Matching a target transverse speed of sound within crystals that contain scandium

This entry searches 11 crystals that contain scandium for one whose transverse speed of sound is 4.10 km/s to within 0.10 km/s. Candidates are calculated one after another with PET-OMat-S, using UPET 0.3.1. Earlier calculations have already provided the volume per atom of every candidate, summarised in the table that follows.

| candidate | volume per atom (Å³) |
|---|---|
| Sc4GaPt3 (R-3m) | 18.33 |
| ScAgSeS (Cc) | 26.26 |
| ScAl2RuO6 (R3) | 10.04 |
| ScGaIn3N5 (R3m) | 14.96 |
| ScAlBi2O6 (R3) | 12.71 |
| YSc8AlGa2N12 (C2/m) | 11.33 |
| Sc5In2N7 (I4/mmm) | 11.99 |
| ScAl2InN4 (P-42m) | 12.84 |
| Y3Sc2Al2N7 (R3m) | 11.99 |
| ScZr2HfN (Cmc2_1) | 19.03 |
| ScAlInBP4 (Cm) | 18.78 |

Earlier results for crystals that contain scandium point to a tendency for the transverse speed of sound to be lower when the volume per atom is larger, and the search makes use of this. The calculation for ScAlInBP4, the first candidate, yields a transverse speed of sound of 3.36 km/s. That is too low, so a crystal with a smaller volume per atom is chosen next: ScGaIn3N5, whose volume per atom is 14.96 Å³. It gives 3.07 km/s. For ScGaIn3N5 the result departed from the target against expectation, showing that the volume per atom is only part of the picture. The search carries on from here. Since the result lies below the target, the next candidate should have a smaller volume per atom. The crystal YSc8AlGa2N12, with 11.33 Å³, gives 5.24 km/s. A linear estimate through the previous two points places the target at a volume per atom near 13.24 Å³. Of the untried candidates, ScAl2InN4 with 12.84 Å³ lies closest and comes out at 4.12 km/s. This meets the target of 4.10 km/s within the tolerance, so this crystal is the match, after four runs.